We want to find the share of Nb replaced by Zr that brings the density of states near the Fermi level of Nb2W2Mo (Cm) to 0.64 states/eV per atom, give or take 0.01 states/eV per atom, using PBEsol in VASP 6.6.1. Runs can be done at 0, 10, 16.67 and 25 %, but not at any setting in between or beyond.

We start at 25 % and get 0.68 states/eV per atom. Starting at one end of the range gave a value above what we want. From here the search can only go one way, so we try 16.67 %. The result is 0.64 states/eV per atom. That is close enough to the target of 0.64 states/eV per atom, so the search ends after two runs.